The search covers 8 crystals of space group P3m1 that contain carbon and seeks a band gap of 1.16 eV, within 0.03 eV, using PW91 in PySCF for one candidate after another. A separate method, PBEsol, supplies the relaxed crystal structures used here. Below, the table shows the mean atomic mass of each candidate, available beforehand.

```
candidate  mean atomic mass (u)
SiSnC2                    42.70
CdSiCS                    46.14
TiSi2C3                   23.34
Si3Ge2C                   40.25
Si3GeC4                   25.62
Si5SnC6                   27.60
Si3SnC4                   31.38
Si3PbC4                   42.44
```

Earlier results for crystals of space group P3m1 that contain carbon show that those with a higher mean atomic mass mostly have a smaller band gap. This guides the choice of candidates. The first result, for Si3SnC4, is 1.12 eV. Since the value lies below the target, the search picks Si5SnC6, whose mean atomic mass of 27.60 u is lower. It gives 0.89 eV. Against the rule of thumb, Si5SnC6 lands further from the target. The mean atomic mass is not all that counts. Since the value lies below the target, the search picks TiSi2C3, whose mean atomic mass of 23.34 u is lower. It gives 1.18 eV. With this match, the search concludes after three runs.